For In8SbAsP6 (Cm), the share of In replaced by Ga is sought at which the lattice parameter b equals 4.2297 Å within 0.0200 Å. The search uses PBE as implemented in VASP 6.6.1. Only the settings 0, 25, 62.5, 75 and 100 % are available for these runs.

The first run, at 75 %, gives 4.0557 Å. Too low so far. A second run, needed to establish the direction, is made at 62.5 % and returns 4.0931 Å. Fitting a straight line to the last two results puts the target at roughly 17 %. The closest setting that can be used is 25 %, and it gives 4.2175 Å. This is within tolerance of the target, so the search ends here.